Adjusting biaxial strain in the (100) plane to obtain a given density for WMo (Cmmm)

The aim is to find, by calculation with LDA in SIESTA 5.4.2, the biaxial strain in the (100) plane for which the density of WMo (Cmmm) equals 14.86 g/cm³ within 0.02 g/cm³. Calculations are available at 0, +0.8, +1.6 and +2.4 % and at no other settings.

Starting at 0 % gives a value of 15.17 g/cm³. The value so far is too high. Since stretching a crystal usually lowers its density, the next setting is +0.8 %, which gives 15.01 g/cm³.

The linear estimate from the last two runs is about +1.55 %, and the nearest available setting, +1.6 %, yields 14.87 g/cm³. Since this falls within the tolerance, the search is complete.